Adjusting biaxial strain in the (0001) plane to reach a chosen minimum direct gap in AlGa2InO6 (R3)

Goal: a minimum direct gap of 4.714 eV (tolerance 0.020 eV) for AlGa2InO6 (R3), by adjusting the biaxial strain in the (0001) plane. Method: HSE06@PBE in GPAW. The crystal structures were relaxed beforehand with PBEsol. Only the settings -4.5, -3, -1.5 and 0 % are open to me for calculations.

I started at 0 % and obtained 4.517 eV. I started at the end of the available range and got a value that was too low. That leaves only the settings on one side, and I continued with -1.5 %, which gave 4.676 eV.

That moved toward the target but fell short. Going further, to -4.5 %, gave 4.816 eV. From a straight line through the last two runs I expected the target near -2.3 %. The run at -3 %, the nearest setting, gave 4.771 eV. I found no setting that gives 4.714 eV within the tolerance. The settings -3 % and -1.5 % are adjacent, and their results lie on either side of the target without reaching it. Of the two, -1.5 % comes closest with 4.676 eV. Interpolating linearly, the target would be reached at about -2.1 %.